We ask what biaxial strain in the (100) plane brings the minimum direct gap of ZnWO4 (P2/c) to 3.006 eV, allowing a deviation of 0.006 eV. The answer is sought through calculations with PBE in CP2K. At our disposal are runs at the settings -2, -1, 0, +1 and +2 % and at no others, and it is within this set that the answer has to be found.

Starting at −1 %, one obtains 3.063 eV.

The value so far lies above the target, but one run alone does not reveal the direction in which to move, so a second is made at 0 %, giving 3.035 eV.

A linear estimate from the last two results places the target at about +1.0 %, so the next run is made at +1 %, the closest setting available, and gives 3.002 eV.

With this value inside the tolerance, the search comes to an end.